At what biaxial strain in the (0001) plane does Ta4CoRuMo2 (R-3m) reach an in-plane stress of 4.19 GPa, to within 0.80 GPa? Calculations with MACE-MPA-0 in MACE answer this. We can run calculations at -2, -1, +1 and +2 % and at no other settings.

We start at -1 %, which gives -4.33 GPa. As more stretching needs more tensile stress, and the result so far is too low, +1 % is tried next. It yields 4.13 GPa. The result lies within the tolerance, which ends the search after two runs.